Finding the share of Ge replaced by Si that gives TiVGe2 (Pmm2) the wanted mean nearest-neighbour distance

We're searching for the share of Ge replaced by Si that gives TiVGe2 (Pmm2) a mean nearest-neighbour distance of 2.6271 Å, plus or minus 0.0030 Å, by running PBEsol in VASP 6.6.1 at several settings. We can only run the calculation at a fixed set of settings, namely 0, 25, 50, 75 and 100 %.

At 50 %, the first calculation comes out at 2.5908 Å. That's under the target, and a single run doesn't show the direction. So we try 100 %, and that gives 2.5716 Å.

That moved us the wrong way, so we try 0 %, on the other side, and get 2.6291 Å. This result is within the tolerance, which ends the search.